# Tuning the mean nearest-neighbour distance of ScSbTe2Se (single layer) by biaxial strain in its plane

Using VASP 6.6.1 with r2SCAN, we change the biaxial strain in its plane for ScSbTe2Se (single layer) until its mean nearest-neighbour distance lies within 0.002 Å of 2.884 Å. No setting other than 0, +1, +2 and +4 % can be run.

Starting point: 0 %, giving 2.864 Å. The current result is too low. Because stretching a crystal usually moves its atoms apart, the step goes to +1 %. It gives 2.873 Å.

A linear estimate based on the last two runs gives about +2.2 %. The closest setting available is +2 %, with 2.883 Å. That meets the target 2.884 Å within the tolerance. Search complete after three runs.

All runs described above appear below in the order in which they were carried out.

```
strain (%)  mean nearest-neighbour distance (Å)
0                                         2.864
1                                         2.873
2                                         2.883
```